For Zr4Hf2C3N3 (C2/m), the strain normal to the plane depends on the biaxial strain in the (100) plane. Using PET-OMAD-S in UPET, we search for the biaxial strain in the (100) plane that gives 0.766 %, within 0.100 %. Consider only -2.4, -1.2, +1.2 and +2.4 %, since runs at any other setting are not possible here.

Start with +1.2 %. The result is -0.714 %. With the value too low, the next setting is chosen on the side indicated by the fact that a crystal that is stretched in a plane usually gets thinner across it. This is -1.2 %, and the result is 0.751 %. The target is met at -1.2 %, where the calculation gives 0.751 %. This required two runs.